Matching a set volume per atom for Co3Ge2 (P-6m2) by varying the strain along [0001] under uniaxial stress

The aim is to find the strain along [0001] under uniaxial stress at which the volume per atom of Co3Ge2 (P-6m2) reaches 12.44 Å³, to within 0.01 Å³. This is determined from calculations with PBEsol in GPAW 26.7.0. Calculations are available only at -1.5, -0.75, 0, +0.75 and +1.5 %.

A first run at +1.5 % yields 12.65 Å³. At this stage the result is too high. It is known that stretching a crystal usually gives it more volume, so the search moved to 0 %, which gave 12.54 Å³. A linear estimate from the last two runs puts the target at roughly −1.36 %. The closest setting available is −1.5 %, and it gives 12.44 Å³. This lies within the tolerance, so the search ends here.

Below is the full set of runs, listed in the order performed.

```
strain (%)  volume per atom (Å³)
1.5                        12.65
0                          12.54
−1.5                       12.44
```